The workflow varies the strain along [0001] under uniaxial stress for Ga4As3P (R3m). It stops when the calculated density is within 0.009 g/cm³ of 5.058 g/cm³. All runs use PET-OMAD-S in UPET. Calculations are restricted to the settings -4.5, -3, -1.5 and 0 %.

Run one uses 0 %. It yields 5.037 g/cm³.

The value so far is too low. Since stretching a crystal usually lowers its density, the next setting is taken from the side this points to. That setting is -3 %. It gives 5.128 g/cm³.

Since the target lies between the values at -3 % and 0 %, the search narrows to that range. The next setting is -1.5 %. It gives 5.082 g/cm³.

The search ends without a match. The settings -1.5 % and 0 % are adjacent, and their results bracket the target of 5.058 g/cm³. Neither is close enough. The nearest result is 5.037 g/cm³, from 0 %. Interpolating linearly between them gives about -0.7 %.